The biaxial strain in the (0001) plane required for the band gap of GaBP2 (P3m1) to reach 0.85 eV, within a tolerance of 0.02 eV, is located by a series of G0W0@PBEsol runs in VASP. The crystal structures were not relaxed in these calculations but taken from a prior relaxation with PBEsol. The search was confined to the discrete settings -1, 0, +1 and +2 %.

A value of 1.08 eV results from the initial calculation at +1 %. Being too high, this value is followed by a second run at +2 %, which is needed to determine the direction of change and gives 1.17 eV. A linear estimate from the last two runs places the target near -1.6 %, so the closest available setting, -1 %, is used next and yields 0.85 eV. The target of 0.85 eV is thus met within the tolerance, and no further runs were required.